## Solution: tuning the band gap of Lu2AlGaO6 (R3) through the share of Lu replaced by Sc

Here I determine the share of Lu replaced by Sc at which Lu2AlGaO6 (R3) reaches a band gap of 4.28 eV, within 0.02 eV, by calculation with PBEsol in VASP 6.6.1. I took the crystal structures from earlier relaxations with PBE. Only the following settings can be computed: 0, 25, 50, 75 and 100 %.

At 50 % I obtain 4.19 eV. The result falls short of the target. I do not yet know the direction, so I try 25 % next, giving 4.10 eV.

I draw a straight line through the last two results. It meets the target near 75 %, so I run at 75 %, the closest setting, and get 4.27 eV. This satisfies the tolerance, so no further run is needed.

I collect all of these runs in the following table, in the order in which I made them.

\begin{tabular}{lr}
\hline
share replaced (\%) & band gap (eV) \\
\hline
50 & 4.19 \\
25 & 4.10 \\
75 & 4.27 \\
\hline
\end{tabular}